## A search over zirconium-doped crystals for a given change in volume per atom

Which of the 8 zirconium-doped crystals reaches a change in volume per atom of −4.116 %, within 0.100 %? The candidates are calculated in turn with PBE, using GPAW.

The following table gives the distance to the site's neighbours of the candidates, as obtained in earlier calculations.

| candidate | crystal structure | defect | mean distance to neighbours (Å) |
|---|---|---|---|
| CaBe2Ge2 | P4/nmm | Zr-doped, cell of 40 atoms | 3.081 |
| YSc2InN4 | I-4m2 | Zr-doped, cell of 32 atoms | 2.268 |
| TiTaNbC3 | P3m1 | Zr-doped, cell of 24 atoms | 2.277 |
| SrAl4 | I4/mmm | Zr-doped, cell of 25 atoms | 3.422 |
| TiNbC | P3m1 | Zr-doped, cell of 27 atoms | 2.263 |
| HfTaNbC3 | P3m1 | Zr-doped, cell of 24 atoms | 2.298 |
| TaNb3 | Fm-3m | Zr-doped, cell of 32 atoms | 2.916 |
| Hf2Cu | I4/mmm | Zr-doped, cell of 27 atoms | 3.051 |

For zirconium-doped crystals, earlier results indicate that a larger distance to the site's neighbours mostly goes with a smaller change in volume per atom, and the choice of candidates is guided by this.

The search opens with Zr-doped HfTaNbC3. Its change in volume per atom is 1.117 %.

This is too high, so a crystal with a larger distance to the site's neighbours is chosen next: Zr-doped SrAl4, with a distance to the site's neighbours of 3.422 Å. It gives −4.059 %.

Since this is within the tolerance, this crystal is the one that was looked for.